We want to find the biaxial strain in the (001) plane at which the electronic permittivity of TiO2 (P4_2/mnm) comes to 7.994, to within 0.005, using PBEsol calculations in VASP. We can run the calculation at -1, -0.5, 0, +0.5 and +1 %, but not at settings between these values.

Our first calculation was done at 0 %. It gives 7.957. Too low, and with one run we do not know in which direction to change the setting. The second run, at +1 %, gives 7.901. Taking a straight line through the last two runs, we expect the target near -0.66 %. The run at -0.5 %, the nearest setting available, gives 7.984. We are closer but not there yet, so we continued in the same direction to -1 %. It gives 8.007. No available setting meets the tolerance. The neighbours -1 % and -0.5 % bracket the target of 7.994, yet both miss it. Of the two, -0.5 % comes closest with 7.984, and interpolating linearly between them puts the target near -0.72 %.